**Finding a target maximum zone-centre phonon frequency without LO shift among crystals that contain silver**

Which of 10 crystals that contain silver has a maximum zone-centre phonon frequency without LO shift of 561.6 cm⁻¹, within 20.0 cm⁻¹? To find out, the maximum zone-centre phonon frequency without LO shift is calculated with MACE-MPA-0 in MACE for one candidate at a time. The table below gives the mean atomic mass of each candidate, which is known beforehand.

```
candidate   structure  mean atomic mass (u)
InCu2AgAu2       I4mm                123.95
In3AgAu            C2                129.86
Ag2PdSn         F-43m                110.22
In5Cu6Ag         P3m1                 88.60
GaInAg2O4        P2/m                 58.03
Ag3Pd          I4/mmm                107.51
LiAl4Ag3O8         C2                 35.40
LaTi2AgO6      P4/mmm                 43.85
Co4Ag5Sn3        P3m1                 94.27
AgRu          WC type                104.47
```

For crystals that contain silver, earlier results indicate that the maximum zone-centre phonon frequency without LO shift is mostly lower where the mean atomic mass is higher. The choice of candidates follows this trend. Starting with Ag3Pd, we obtain a maximum zone-centre phonon frequency without LO shift of 162.5 cm⁻¹. We are below the target, so a crystal with a lower mean atomic mass comes next. For GaInAg2O4, with 58.03 u, the value is 567.8 cm⁻¹. With this value inside the tolerance, the search is complete after two runs, and this crystal is the one sought.